The aim is to find the biaxial strain in the (0001) plane at which the density of TiSe2 (CdI2 type) reaches 5.20 g/cm³, within 0.01 g/cm³, using rev-vdW-DF2 calculations in VASP. At present, the calculations can be carried out at -1.6, -0.8, 0, +0.8 and +1.6 % only.

The first run, at +0.8 %, gives 5.26 g/cm³. Our value at this stage is too high, and stretching a crystal usually lowers its density. The next setting is therefore +1.6 %, with a result of 5.20 g/cm³. Here the result falls within the tolerance around the target 5.20 g/cm³, and the search ends.